At which biaxial strain in the (001) plane does the band gap of SiGeO4 (P2_1) reach 4.24 eV, within 0.01 eV? We answer this with PBE calculations in Quantum ESPRESSO. Calculations can be done at -3, -1.5, 0, +1.5 and +3 % only.

The first run, at +3 %, gives 4.18 eV. The search started at an end of the range. That result is too low. The remaining settings all lie on one side. We run 0 % next and obtain 4.29 eV. From a straight line through the last two points, the target lies at about +1.4 %. The run at +1.5 % gives 4.24 eV. This value is within the tolerance of the target. The search took three runs in total.